Tuning the density of MnS (rock salt) by pressure

We seek the pressure that brings the density of MnS (rock salt) to 4.76 g/cm³. The tolerance is 0.04 g/cm³. Calculations use PBE in VASP. Calculations are available only at 0, 3, 6 and 12 GPa.

The search begins at 0 GPa, with a result of 4.38 g/cm³. The value so far is too low. Since pressure raises the density, the next run uses 6 GPa. It gives 4.75 g/cm³. The tolerance is met, and the search ends here.